## Finding the share of As replaced by Sb that gives As2O3 (P2_1/c) the mean nearest-neighbour distance we want

Our goal here is a mean nearest-neighbour distance of 1.83 Å for As2O3 (P2_1/c), within 0.01 Å. We vary the share of As replaced by Sb and calculate each setting with PBE+D3(BJ) in Quantum ESPRESSO. The runs are limited to 0, 37.5, 50, 75 and 100 %, and nothing in between.

At 50 %, our first calculation gives 1.87 Å. That lands above the target. To see which way to go, we run a second time at 75 % and get 1.94 Å. We take a linear estimate through the last two runs: about 36 %. The nearest available setting, 37.5 %, gives 1.85 Å. That step goes the right way but not far enough, so we push on to 0 %, which gives 1.83 Å. This one lands close enough to 1.83 Å, inside the tolerance, and the search ends.